### Selecting from crystals of the Cu3Au type that contain rhodium by Debye temperature

With PBEsol in VASP, the Debye temperature of 10 crystals of the Cu3Au type that contain rhodium is calculated in turn to find one within 9 K of 560 K. Earlier calculations give the volume per atom of each candidate:

| candidate | volume per atom (Å³) |
|---|---|
| Cu3Rh | 12.0 |
| Pd3Rh | 14.3 |
| ThRh3 | 16.9 |
| VRh3 | 13.2 |
| Rh3Ir | 13.6 |
| Au3Rh | 16.1 |
| ScRh3 | 14.5 |
| NbRh3 | 14.2 |
| Rh3Ru | 13.4 |
| TaRh3 | 14.2 |

For crystals of the Cu3Au type that contain rhodium, earlier results link a larger volume per atom to lower values of Debye temperature in most cases, which guides the choice of candidate.

The first candidate is Rh3Ru, with a Debye temperature of 538 K. That is too low, so a crystal with a smaller volume per atom comes next: VRh3, with 13.2 Å³. It gives 555 K. This crystal is the one looked for, found after two runs.